At what pressure would the density of LaS (rock salt) reach 5.68 g/cm³, within 0.01 g/cm³? Calculations with rSCAN in GPAW 26.7.0 were used to find out. Only a fixed set of settings was available for the simulations: 0, 0.5, 1 and 1.5 GPa.

At 0.5 GPa, the starting point, the result was 5.61 g/cm³. The value so far was too low. Since pressure raises the density, the next run used 1.5 GPa, which gave 5.67 g/cm³. This result fell within the tolerance, so no further runs were needed. In all, the search took two runs.